## The Grüneisen parameter of crystals that contain silicon and the search for a target value

Which of 10 crystals that contain silicon has a Grüneisen parameter of 2.4, within 0.1? The Grüneisen parameter is calculated with PET-OMAD-S in UPET, one candidate at a time. Earlier calculations supply the bulk modulus for all candidates, which are listed here.

\begin{tabular}{lrr}
\hline
candidate & structure & bulk modulus (GPa) \\
\hline
Ba3Al3Si2GeH3 & R3 & 48.30 \\
VSiGe & I4mm & 158.11 \\
YAl2Si2 & P-3m1 & 80.50 \\
BaAlSiH & P3m1 & 49.06 \\
HfNiSi & Pnma & 170.42 \\
Cu2HgSiSe4 & I-42m & 66.87 \\
RuOs3Si4 & Im-3m & 275.85 \\
Co4Si3Ge & R3 & 214.13 \\
NaInSi & P4/nmm & 32.26 \\
BaMg2Si2 & I4/mmm & 48.00 \\
\hline
\end{tabular}

The choice rests on earlier results for crystals that contain silicon, in which a higher bulk modulus mostly comes with a larger Grüneisen parameter.

The first candidate is Ba3Al3Si2GeH3, and its Grüneisen parameter comes out as 1.3. Too low, so the search moves to a higher bulk modulus. RuOs3Si4, at 275.85 GPa, gives 2.4. This crystal is the one that was looked for, so the search ends here.